### The biaxial strain in its plane at which MoS2 (single layer) attains a prescribed effective electron mass

This search seeks the biaxial strain in its plane for which the effective electron mass of MoS2 (single layer) equals 0.49 mₑ within 0.02 mₑ. All runs are PBE calculations in ABINIT 10.8.3. Only the settings -2.4, -1.2, 0, +1.2 and +2.4 % are available for calculation.

Run 1 is at 0 % and gives 0.45 mₑ. The value is too low. The direction is not yet known, so a further run is made at −2.4 %. It yields 0.74 mₑ. The results at −2.4 % and 0 % bracket the target. A run at −1.2 %, between them, gives 0.50 mₑ. This is within the tolerance. The search is complete. Interpolation between the runs puts exactly 0.49 mₑ at about −0.96 %.